Finding the thickness of a film with (110) faces that gives AlSb (zinc blende) a chosen mean nearest-neighbour distance

The question is which thickness of a film with (110) faces gives AlSb (zinc blende) a mean nearest-neighbour distance of 2.666 Å, with a tolerance of 0.001 Å. Runs with SevenNet-0 in SevenNet settle it. Our calculations admit no settings other than 6.6, 11, 15.4 and 19.8 Å.

We begin at 11 Å and obtain 2.668 Å.
The value exceeds the target, and one point alone gives no direction. We therefore run at 19.8 Å and find 2.679 Å.
The last step goes the wrong way, so we turn to 6.6 Å, on the other side. It gives 2.665 Å.
The result is close enough to the target of 2.666 Å, so no further run is needed.